We search 13 crystals that contain germanium for one with a formation energy of −2.5242 eV/atom, allowing 0.1000 eV/atom either way. Each candidate is calculated on its own, with MACE-MPA-0 in MACE 0.3.16. Each candidate's mean nearest-neighbour distance is known from earlier calculations, as shown in this table:

```
candidate    structure  mean nearest-neighbour distance (Å)
Pt5Si3Ge2         C2/m                               2.4490
HfTiGeO6          Imm2                               2.0483
Co8Si7Ge            Cm                               2.2870
LaRu2Ge2        I4/mmm                               2.6427
Ge2SnSe3          C2/m                               2.8514
Ge6SnPb             Pm                               2.5320
PdPt5SiGe2        Amm2                               2.5028
NbSi3Ge2C2        P3m1                               2.1210
InGe             I-4m2                               2.8766
Si2GeO6             C2                               1.6449
PdGeO2          P4/mmm                               2.1530
Hf4Ni4Si3Ge      P-43m                               2.4977
Si4Ge3Sn5         P3m1                               2.5296
```

Earlier results tell us something useful about crystals that contain germanium: when the mean nearest-neighbour distance is larger, the formation energy is mostly higher as well. This guides which candidate we pick.

First we calculate Co8Si7Ge and get a formation energy of −0.4850 eV/atom.

That is too high, so next we try a crystal with a smaller mean nearest-neighbour distance: Si2GeO6, whose mean nearest-neighbour distance is 1.6449 Å. It gives −2.5705 eV/atom.

We have found our crystal, so the search is finished.